# Search for the biaxial strain in the (10-10) plane that gives MgZnSe2 (R3m) the wanted minimum direct gap

Here the question is at what biaxial strain in the (10-10) plane the minimum direct gap of MgZnSe2 (R3m) comes to 1.96 eV within 0.01 eV, and it is answered by SCAN calculations run in VASP 6.6.1. All crystal structures were relaxed beforehand with HSE06. Runs are restricted to 0, +0.8, +1.6 and +2.4 %.

The first run, at +2.4 %, gives 1.88 eV. At the outermost setting the value already fell short of the target, which leaves settings on one side only. Of these, +0.8 % is run next, with a result of 2.04 eV.

A linear estimate from the last two points puts the target near +1.60 %, so the next run is at +1.6 %, the closest available setting. It yields 1.96 eV. The result meets the target of 1.96 eV within the tolerance, which ends the search.